# Finding the biaxial strain in the (001) plane that gives ThPt2Ge2 (P4/nmm) a chosen density

The question is which biaxial strain in the (001) plane brings the density of ThPt2Ge2 (P4/nmm) to 13.150 g/cm³, within 0.020 g/cm³. Runs with r2SCAN in VASP are used to find it. Only the settings -1, 0, +1 and +2 % are accessible in the calculations.

At 0 %, the result is 13.375 g/cm³.

The last result was too high. The correction follows from the fact that stretching a crystal usually lowers its density. The next run was made at +2 %. This gave 13.159 g/cm³.

With this result, the target of 13.150 g/cm³ is met within the tolerance. The search is complete.